Among 10 crystals that contain tantalum, one with a density of 9.596 g/cm³ is sought. The tolerance is 0.200 g/cm³. Calculations use PBE in Quantum ESPRESSO and cover one candidate per run.

The table lists the known mean atomic mass of each candidate.

```json
[
  {"candidate": "HfTaV4", "structure": "R-3m", "mean atomic mass (u)": 94},
  {"candidate": "Ta2OsMo", "structure": "Heusler", "mean atomic mass (u)": 162},
  {"candidate": "Ta3VP4", "structure": "Pmm2", "mean atomic mass (u)": 90},
  {"candidate": "TaAs", "structure": "I4_1md", "mean atomic mass (u)": 128},
  {"candidate": "TaAlCoNi", "structure": "P4mm", "mean atomic mass (u)": 81},
  {"candidate": "TaNbN2", "structure": "P31m", "mean atomic mass (u)": 75},
  {"candidate": "TiTaSi2", "structure": "Immm", "mean atomic mass (u)": 71},
  {"candidate": "TaAs", "structure": "P-62m", "mean atomic mass (u)": 128},
  {"candidate": "TaSi3Ge4", "structure": "P-43m", "mean atomic mass (u)": 69},
  {"candidate": "Ta2NbN3", "structure": "P-6", "mean atomic mass (u)": 83}
]
```

Earlier results for crystals that contain tantalum show a trend. Those with a higher mean atomic mass mostly have a higher density. This guides the choice of candidates. TaSi3Ge4 is calculated first. It gives 4.957 g/cm³. Since the value is too low, TaAs (I4_1md) follows. Its mean atomic mass of 128 u is higher. The calculation gives 12.042 g/cm³. Too high. The next pick is HfTaV4, whose mean atomic mass is lower, at 94 u. It gives 9.909 g/cm³. The target should lie near a mean atomic mass of 89 u, by a straight line through the last two results. Ta3VP4 has 90 u, the nearest value left. The calculation gives 9.697 g/cm³. The condition is fulfilled by this crystal. No further candidates are examined.